For MgHg2Te3 (I-4m2), the share of Hg replaced by Cd is sought at which a density of 6.51 g/cm³ is obtained, with a tolerance of 0.07 g/cm³. All runs were carried out with PET-MAD-S 1.6+D3(BJ) in UPET 0.3.1. The set of settings for which runs are possible is limited to 0, 25, 50, 75 and 100 %.

The search is started at 25 %, which yields 6.19 g/cm³.

As the value is too low and one run gives no indication of the direction to take, the calculation is repeated at 0 %, yielding 6.54 g/cm³.

This result meets the target within the tolerance. The search was accordingly concluded, two runs having been made in all.

Interpolating between the results, a value of exactly 6.51 g/cm³ corresponds to a setting of approximately 2.1 %.